## The pressure at which Si3P4 (P6_3/m) reaches a given mean nearest-neighbour distance

The question here is what pressure brings the mean nearest-neighbour distance of Si3P4 (P6_3/m) to 2.236 Å, within 0.002 Å. Runs with RPBE in ABINIT are used to find it. The settings covered by the runs are 0, 1, 2, 3 and 4 GPa. No other settings can be checked with this data.

At 0 GPa, the first calculation gives 2.261 Å. Because pressure usually brings the atoms closer together, a value that is too high tells us which side to search next. The next setting is 1 GPa, with a result of 2.253 Å. The last two runs define a straight line that meets the target at about 3.1 GPa. The nearest setting available is 3 GPa, where the calculation gives 2.237 Å. The result is within the tolerance, so the search stops here.